The aim is to identify, among 10 crystals of space group P4/mmm, one with a density of 12.8 g/cm³ within 0.2 g/cm³. The candidates are calculated one after the other with EAM in LAMMPS. The table below lists the known mean atomic mass of each candidate.

| candidate | mean atomic mass (u) |
|---|---|
| Fe3Co4Ni5 | 58.06 |
| Co3NiCu4 | 61.21 |
| NiCu | 61.12 |
| Fe6Ni5Pt | 68.63 |
| FePd6Pt | 111.18 |
| FeCo7 | 58.55 |
| FeNiPd2 | 81.84 |
| FeAg | 81.86 |
| W5Mo3 | 150.88 |
| TiMo5 | 87.94 |

In earlier results for crystals of space group P4/mmm, the density mostly rises with the mean atomic mass, a higher mean atomic mass going with a higher density. This trend guides the selection.

For the first candidate, FeCo7, the calculation gives 8.7 g/cm³. The value is too low. The next candidate is therefore FePd6Pt, whose mean atomic mass is higher, at 111.18 u, and for which 12.9 g/cm³ is obtained. Since this value lies within the tolerance, the crystal is identified as the one that was sought, two runs having been made in all.